The target was a density of 5.887 g/cm³ for YSc2InN4 (I-4m2), with a tolerance of 0.006 g/cm³, and the setting to find was the strain along [110] under uniaxial stress. All runs used PBEsol in VASP 6.6.1. The set of settings open to calculation was -3, -2, -1 and 0 %, and nothing else.

The first run, at −3 %, gave 5.966 g/cm³. With the result too high, I used the fact that stretching a crystal usually lowers its density to pick the side of the next step. −2 % gave 5.933 g/cm³.

A straight line through the last two runs reached the target at about −0.6 %. The nearest available setting was −1 %, which gave 5.899 g/cm³. The result had moved toward the target without reaching it, so I pushed on to 0 % and got 5.867 g/cm³. The target of 5.887 g/cm³ could not be reached with the available settings. It sat between the results for the adjacent settings −1 % and 0 %, neither of which was within the tolerance. −1 % was the closer one, at 5.899 g/cm³, and linear interpolation suggested about −0.6 %.